**Dependence of the volume per atom of MgB2 (P6/mmm) on isotropic strain**

At what isotropic strain does the volume per atom of MgB2 (P6/mmm) reach 9.80 Å³ within 0.10 Å³? Runs with r2SCAN in the unnamed code settle this. Calculations are available only at -5.37, -1.45, 0, +1.84 and +4.79 %, so the answer must be chosen from these settings.

The first run, at 0 %, gives 9.55 Å³. The value so far is too low. Since a stretched lattice has more volume per atom, the next run uses +1.84 %, which gives 10.08 Å³. The target of 9.80 Å³ falls between the results for the neighbouring settings 0 % and +1.84 %, yet both miss it by more than the tolerance. The nearest result is 9.55 Å³ for 0 %. Linear interpolation places the target at about +0.9 %.